For HfN (rock salt), the task is to find the pressure at which the Fermi velocity comes to 11.360 ×10⁵ m/s, give or take 0.030 ×10⁵ m/s. The runs were done with PBE in CP2K 2026.2. One thing to be aware of is that the setting cannot be varied freely. Runs are possible at 0, 5, 10 and 20 GPa and at no other values.

I started at 0 GPa, which gives 11.166 ×10⁵ m/s.
Starting at an extreme setting has a useful consequence here: the value was too low, so every remaining candidate lies on the same side. The next run used 5 GPa and returned 11.357 ×10⁵ m/s.
That is close enough to 11.360 ×10⁵ m/s, so no further runs were needed.